For Fe4CoNi4Pt (Pm), a volume per atom of 12.2 Å³ is targeted, with a tolerance of 0.1 Å³. The biaxial strain in the (001) plane is varied, and each setting is calculated with MACE-MPA-0 in MACE. The calculations are available only at the following settings: 0, +1.5, +3 and +4.5 %.

The first run, at 0 %, gives 11.9 Å³. It is known that stretching a crystal usually gives it more volume. With the current value too low, this fixes the side on which the next setting lies. The run at +1.5 % gave 12.2 Å³. The result meets the target of 12.2 Å³ within the tolerance. No further run is needed, and the search ends after two runs.